**Choice of strain along [010] under uniaxial stress for a target band gap in ScTaO4 (Cmc2_1)**

We look for the strain along [010] under uniaxial stress at which ScTaO4 (Cmc2_1) has a band gap of 4.25 eV, within 0.02 eV. The runs use r2SCAN in GPAW. Admissible settings: -1.5, 0, +1.5 and +3 %. No intermediate values can be computed.

Starting at 0 % gives 4.11 eV.

The value is too low, and the direction is not yet known. A second run at +3 % gives 3.80 eV.

A line through the last two points meets the target at about -1.4 %. The run at -1.5 %, the nearest setting, yields 4.26 eV.

The result lies within the tolerance, and the search stops here, after three runs.